We want the thickness of a film with (101) faces that brings the mean nearest-neighbour distance of NiIrSn4 (P4/mmm) to 2.6610 Å, give or take 0.0008 Å. Calculations with r2SCAN+rVV10, run in the unnamed plane-wave code, are used to find it. We can run at 3.6, 7.2, 10.9 and 14.5 Å and at no other settings.

The first run, at 7.2 Å, gives 2.6709 Å.

As the value is too high and a single run gives no direction, the next run is at 3.6 Å. It comes out at 2.6614 Å.

This meets the target of 2.6610 Å to within the tolerance, and the search ends.